For Nb3Si (Pm-3n), the biaxial strain in the (001) plane is changed until the density of states near the Fermi level is 1.203 states/eV per atom, within 0.010 states/eV per atom. All runs are done with LDA in SIESTA 5.4.2. Before these calculations, the structures had been relaxed with r2SCAN. Only the values -2.25, -1.5, -0.75 and 0 % can be sampled in the calculations.

At 0 %, the first run gives 1.367 states/eV per atom. Run one used the outermost setting, and the value came out too high. The remaining settings are all on one side. The search moved to −0.75 %. This run gave 1.307 states/eV per atom.

The last two runs, joined by a straight line, point to about −2.05 %. At −2.25 %, the nearest available setting, the result is 1.129 states/eV per atom. A straight line through the last two runs reaches the target at about −1.63 %. The nearest available setting is −1.5 %, which gives 1.204 states/eV per atom. This result lies close enough to the target of 1.203 states/eV per atom. The search stops after four runs.